We sought the crystal among 10 crystals that contain niobium whose density is 12.8 g/cm³, within 0.2 g/cm³. The density was calculated for one candidate at a time with PBE in VASP 6.6.1. The table below gives the known mean atomic mass for each candidate.

| candidate | structure | mean atomic mass (u) |
|---|---|---|
| Sr2HfNbO6 | I4/m | 54.3 |
| Mg4ScNbO8 | I-4 | 25.9 |
| NbCuO3 | R-3 | 40.9 |
| NbW2Si6 | Fmmm | 69.9 |
| NbCrP | Pnma | 58.6 |
| Ta3Nb2Ru5 | P2/m | 123.4 |
| TaNb3C2N2 | Pmm2 | 64.0 |
| BaNaNbBiO6 | F-43m | 55.8 |
| NaLiNbSe2 | P3m1 | 56.2 |
| AgNbO3 | cubic perovskite | 49.8 |

For crystals that contain niobium, earlier results indicate that the density is mostly higher where the mean atomic mass is higher. The choice of candidates follows this trend.

For the first candidate, Mg4ScNbO8, the density came out as 3.1 g/cm³. Since the value was below the target, we chose a crystal with a higher mean atomic mass. The choice was Ta3Nb2Ru5, at 123.4 u, which gave 12.8 g/cm³. It is therefore the crystal that was looked for. The search required two runs.